# Biaxial strain in the (11-20) plane needed for a given band gap in MoTe2 (P6_3/mmc)

This entry records a search for the biaxial strain in the (11-20) plane at which MoTe2 (P6_3/mmc) attains a band gap of 0.723 eV to within 0.004 eV, using vdW-DF3-opt2 in Quantum ESPRESSO. Atomic positions and cells were taken from a prior relaxation with r2SCAN+rVV10. Calculations for this entry are available only at -0.75, 0, +0.75 and +1.5 %.

The search begins at 0 %, where the result is 0.695 eV.

This is too low, and since a single run does not show which way to go, a second one is made at −0.75 %, giving 0.658 eV.

A linear estimate from the last two results puts the target near +0.57 %, so the next run is at +0.75 %, the closest setting available, and gives 0.720 eV.

This result lies within the tolerance, and the search ends.

The runs described above are listed in the table below in the order in which they were made.

| strain (%) | band gap (eV) |
|---|---|
| 0 | 0.695 |
| −0.75 | 0.658 |
| 0.75 | 0.720 |